On the biaxial strain in the (001) plane required for a prescribed volume per atom of Si2GeSnO8 (Imm2)

Calculations with SevenNet-l3i5 in SevenNet are used to find the biaxial strain in the (001) plane at which the volume per atom of Si2GeSnO8 (Imm2) is 9.48 Å³, within 0.03 Å³. The set of settings at which runs are possible is limited to -2, -1, 0, +1 and +2 %.

The first run, at +2 %, gives 9.82 Å³. The current value is too high. It is known that stretching a crystal usually gives it more volume. The search therefore moves to 0 %, which yields 9.54 Å³. The last step was in the correct direction but too small. A further step to -1 % yields 9.41 Å³. No available setting meets the tolerance. The neighbouring settings -1 % and 0 % bracket the target of 9.48 Å³, and of these 0 % comes closest, with 9.54 Å³. Interpolating linearly between them gives an estimate of about -0.5 %.